The aim is to find which of 15 crystals that contain arsenic has an effective hole mass of 0.37 mₑ, within 0.01 mₑ. The effective hole mass is calculated with PBEsol+D3 in GPAW 26.7.0, one candidate at a time. The table lists the band gap of the candidates, taken from earlier calculations.

```
candidate            band gap (eV)
Li4Mg4Bi3As (P-43m)           0.60
AlGaSbAs (R3m)                0.48
AlGaAsP (R3m)                 1.25
Ga3AsP2 (Cm)                  1.02
Ga3AlAs4 (P3m1)               0.66
AlInAs2 (P-4m2)               0.76
Al2Ga4AsP5 (P1)               1.44
Al3SbAs2 (P3m1)               0.66
Al3AsP2 (P3m1)                1.19
Al2Ga4As3P3 (P1)              1.27
Ga3AsP2 (P3m1)                1.22
Al3AsP2 (Cm)                  1.61
Al2Ga4As5P (P1)               1.08
Li4Mg4BiAs3 (P-43m)           0.57
AlGa2As3 (Cc)                 0.98
```

Earlier results for crystals that contain arsenic show that those with a larger band gap mostly have a larger effective hole mass, which guides the choice. The search begins with AlInAs2, at 0.13 mₑ. The result is too low. Next is Al3AsP2 (Cm), whose band gap is larger (1.61 eV), giving 0.36 mₑ. The result is within tolerance, and the search ends with this crystal after two runs.